# Finding the biaxial strain in the (10-10) plane that gives SrBi2O6 (P-31m) the right volume per atom

Calculations with PBEsol in the unnamed code are used to track down the biaxial strain in the (10-10) plane at which the volume per atom of SrBi2O6 (P-31m) comes to 16.8 Å³, allowing a margin of 0.1 Å³. Because runs can only be performed at 0, +1.5, +3 and +4.5 %, the question comes down to choosing among these settings.

To begin with, a run at 0 % gives 16.0 Å³. It is known that stretching a crystal usually gives it more volume. Since the value found so far is too low, the search shifts accordingly to +1.5 %, where the result is 16.2 Å³. The direction was right and the distance too short. Going on to +4.5 % gives 16.8 Å³. That is within the tolerance, so the search ends there, after three runs.

The following table brings all of the runs together, keeping the order in which they were done.

| strain (%) | volume per atom (Å³) |
|---|---|
| 0 | 16.0 |
| 1.5 | 16.2 |
| 4.5 | 16.8 |